### Search for the pressure that gives Rb2HgF4 (I4/mmm) a target density

The question is at which pressure the density of Rb2HgF4 (I4/mmm) reaches 5.249 g/cm³, within 0.010 g/cm³. Calculations with r2SCAN in VASP answer it. No runs can be made at settings other than 0, 0.5, 1, 1.5 and 2 GPa.

The search starts at 0.5 GPa. The result is 5.192 g/cm³. The last result was too low. It follows from physics that pressure raises the density. The search accordingly proceeds to 1.5 GPa. The run gives 5.309 g/cm³. Drawing a straight line through the last two runs puts the target at about 0.99 GPa. The run is made at 1 GPa, as close as possible. It gives 5.251 g/cm³. This matches the target of 5.249 g/cm³ closely enough. The search ends.